The task is to find which of 12 crystals that contain aluminium has a mean nearest-neighbour distance of 2.46 Å, within 0.03 Å. The mean nearest-neighbour distance is calculated for one candidate at a time with PBE+D3(BJ) in GPAW 26.7.0. Known values of the mean atomic mass for all candidates are given in the following table.

| candidate | mean atomic mass (u) |
|---|---|
| AlB3N4 (Imm2) | 14.4 |
| AlBr3 (C2/m) | 66.7 |
| Al8Te2Se5S (P3m1) | 56.1 |
| AlB3P4 (Imm2) | 22.9 |
| AlSn (R-3m) | 72.8 |
| AlP (wurtzite) | 29.0 |
| Ga3AlN4 (P3m1) | 36.5 |
| AlInSe3 (Cm) | 75.7 |
| AlGa9In2Se12 (P31m) | 76.3 |
| Al2PN (Amm2) | 24.7 |
| AlInO3 (P6_3/mmc) | 38.0 |
| Al7GaTe4Se4 (R3m) | 67.8 |

Earlier results show that mean nearest-neighbour distances of crystals that contain aluminium mostly rise with their mean atomic masses. The choice of candidates follows this. The first candidate is AlB3P4. Its mean nearest-neighbour distance comes out as 1.91 Å. Since the value is below the target, Al8Te2Se5S is chosen next for its higher mean atomic mass of 56.1 u. It yields 2.49 Å. This meets the target of 2.46 Å, so the search ends with this crystal after two runs.